To find the strain along [100] under uniaxial stress at which ScInN2 (Cm) has a density of 6.636 g/cm³ (within 0.004 g/cm³), I ran PBEsol calculations in VASP 6.6.1. The set of possible settings is fixed: -3.6, -2.4, -1.2 and 0 %.

The first run is at 0 % and gives 6.544 g/cm³. So far the value is too low. The next setting follows from the fact that stretching a crystal usually lowers its density, which points to −2.4 %. Its result is 6.606 g/cm³. A straight line through the last two runs reaches the target at about −3.6 %. The nearest available setting is −3.6 %, which gives 6.633 g/cm³. The value is acceptably close to 6.636 g/cm³, so no further runs are needed.